# Which of the crystals of four elements has the wanted band gap on the k-point mesh?

The task is to pick from 9 crystals of four elements the one whose band gap on the k-point mesh comes within 0.20 eV of 1.05 eV. Calculations with PBE+U in VASP are run for one candidate at a time. Gaps under 0.1 eV are given as zero. Earlier calculations give the formation energy of each candidate, as listed in the table below.

```
candidate    structure  formation energy (eV/atom)
LaEu2Zn4Pd4       Immm                       -0.61
Cs3Mn2O2F7        C2/c                       -2.55
Sr2GaNiO5         Ima2                       -2.36
GdHo2AlO6       Cmc2_1                       -3.85
Mn3Cr2InO9      P6_3cm                       -2.05
Na6V2PtF18          P1                       -2.89
BaNb5VO16         Amm2                       -2.92
Na3TlNi4F12       Amm2                       -2.50
Na3LiMnO3           Cc                       -1.65
```

For crystals of four elements, earlier results indicate that formation energy and band gap on the k-point mesh mostly run against each other. A higher formation energy tends to mean a smaller value of band gap on the k-point mesh, and we let this steer the search. The search opens with Na6V2PtF18, whose band gap on the k-point mesh is 2.09 eV. We are above the target and therefore move to a higher formation energy. For Sr2GaNiO5, at -2.36 eV/atom, we find 0.00 eV. If the last two results are joined by a straight line, the target falls at a formation energy of about -2.63 eV/atom. The remaining candidate closest to this is Cs3Mn2O2F7, with -2.55 eV/atom, and we find 1.15 eV. We have therefore found the crystal we were looking for, after three runs in total.